We now ask which of 11 films that contain nitrogen has an ionisation energy of 5.90 eV, within 0.09 eV. The ionisation energy is calculated with r2SCAN in the unnamed plane-wave code, one candidate at a time. The following table gives the mean nearest-neighbour distance for each candidate, as obtained in earlier calculations.

```
candidate         crystal structure                   film  mean nearest-neighbour distance (Å)
Y2Sc3In5N10(010)                  –  8 Å, Y at the surface                               2.2148
In6PN5(10-10)                  P31m                 10.9 Å                               2.1506
BN(10-10)                  wurtzite                  4.4 Å                               1.4173
Sc3AlN4(010)                   C2/m                  7.8 Å                               2.0355
GaAlN2(100)                   P-4m2                  7.9 Å                               1.8664
ScN(001)                  rock salt                 11.3 Å                               2.1983
Lu2Si3N4O3(100)             P-42_1m                  3.8 Å                               1.7620
Sc4AlGaN6(010)                 C2/m                 13.8 Å                               2.1020
ZrZnN2(11-20)                  P3m1                  4.9 Å                               1.9347
GaAgBrN(11-20)                  R3m                  5.0 Å                               2.0840
MgMoN2(11-20)              P6_3/mmc                  5.8 Å                               1.9846
```

For films that contain nitrogen, earlier results suggest a simple trend: the mean nearest-neighbour distance and the ionisation energy tend to move in opposite directions, so a larger mean nearest-neighbour distance mostly means a lower ionisation energy. We let this trend guide the search.

Our starting candidate is In6PN5(10-10). Its ionisation energy turns out to be 5.07 eV. The result is below the target. We therefore choose a candidate with a smaller mean nearest-neighbour distance, namely MgMoN2(11-20) at 1.9846 Å, and obtain 3.34 eV. Against our rule of thumb, MgMoN2(11-20) takes us away from the target. Other factors besides the mean nearest-neighbour distance must matter, and we proceed with the search. We are below the target, and a crystal with a smaller mean nearest-neighbour distance comes next: BN(10-10), at 1.4173 Å. Its result is 5.93 eV. The result lies within the tolerance, which makes this the crystal sought. No further candidates need to be checked.